To locate the biaxial strain in the (001) plane giving a strain normal to the plane of -1.457 % (within 0.200 %) for WP2 (Cmc2_1), a series of PET-MAD-S 1.6 calculations was run in UPET 0.3.1. The grid of settings comprised -2.4, -1.2, +1.2 and +2.4 % only.

A first calculation was made at +1.2 % and gave -0.774 %.

The value obtained so far was too high. Since a crystal that is stretched in a plane usually gets thinner across it, the next run used +2.4 %, which gave -1.471 %.

This lay close enough to the target of -1.457 %, and the search stopped after two runs.

Between the runs, interpolation gave about +2.38 % as the setting for exactly -1.457 %.